Using PBE in CP2K, candidates from 10 films with (100) faces that contain phosphorus are calculated one after the other until one has a density of states near the Fermi level within 0.01 states/eV per atom of 0.68 states/eV per atom. From earlier runs, the mean nearest-neighbour distance of each candidate is as follows.

| candidate | crystal structure | film | mean nearest-neighbour distance (Å) |
|---|---|---|---|
| LaRu2P2(100) | I4/mmm | 8.1 Å | 2.4787 |
| ScCu2PS2(100) | I4/mmm | 7.3 Å | 2.3446 |
| TaNbAsP(100) | Imm2 | 11.8 Å | 2.5148 |
| LiGaNi2P2(100) | – | 8 Å, Ga at the surface | 2.3643 |
| W3P2C(100) | – | 9 Å, C at the surface | 2.3037 |
| LiCdNi2P2(100) | – | 8 Å, Cd at the surface | 2.3564 |
| LiNi2AgP2(100) | – | 8 Å, Ag at the surface | 2.3169 |
| Ni2Sb3P(100) | – | 10 Å, P at the surface | 2.4034 |
| WP(100) | – | 9 Å, P at the surface | 2.4481 |
| LiNiP(100) | – | 8 Å, Li at the surface | 2.3192 |

Within films with (100) faces that contain phosphorus, earlier results mostly pair a larger mean nearest-neighbour distance with a lower density of states near the Fermi level. The selection follows this.

1. TaNbAsP(100) is calculated first and gives 0.46 states/eV per atom.
2. With the value too low, LiGaNi2P2(100) comes next for its smaller mean nearest-neighbour distance of 2.3643 Å, and it gives 0.61 states/eV per atom.
3. Since this falls short, a candidate with a smaller mean nearest-neighbour distance is chosen: LiNi2AgP2(100) (2.3169 Å), which returns 0.68 states/eV per atom.

Found it. This crystal meets the tolerance after three runs.